# The maximum zone-centre phonon frequency without LO shift of crystals of space group R-3m and a search for a target value

I have 15 crystals of space group R-3m to choose from and want one with a maximum zone-centre phonon frequency without LO shift of 597.38 cm⁻¹, within 20.00 cm⁻¹. The maximum zone-centre phonon frequency without LO shift is calculated with PET-OMAD-S in UPET, candidate by candidate.

The table shows the volume per atom of the candidates, taken from earlier calculations.

| candidate | volume per atom (Å³) |
|---|---|
| ZrTi4N5 | 9.8 |
| TiCu | 13.8 |
| Rb3La2P3 | 43.9 |
| Bi4S3 | 27.3 |
| Sr2TlCdHg4 | 25.7 |
| ZrTaW2N4 | 10.5 |
| SrSi2 | 24.2 |
| Sn2SeS | 24.9 |
| K4PI | 42.7 |
| Si3Ge | 22.1 |
| Ba2CuBrO2 | 25.5 |
| Ca2AsCl | 25.6 |
| MgGeN2 | 9.5 |
| SnC | 16.4 |
| NbMo | 16.8 |

For crystals of space group R-3m, earlier results suggest that the maximum zone-centre phonon frequency without LO shift is mostly lower where the volume per atom is larger. I let this guide the search.

First I calculate Si3Ge, which gives 525.08 cm⁻¹. Too low, so the next candidate should have a smaller volume per atom. I pick NbMo, with 16.8 Å³, which gives 224.93 cm⁻¹. For NbMo the result went against the rule of thumb and away from the target. This tells me that more than the volume per atom matters, and I go on with the search. Since the value is too low, I choose a crystal with a smaller volume per atom, namely ZrTi4N5 at 9.8 Å³. Its result is 612.28 cm⁻¹. With this crystal I have found the one with 597.38 cm⁻¹, after three runs in all.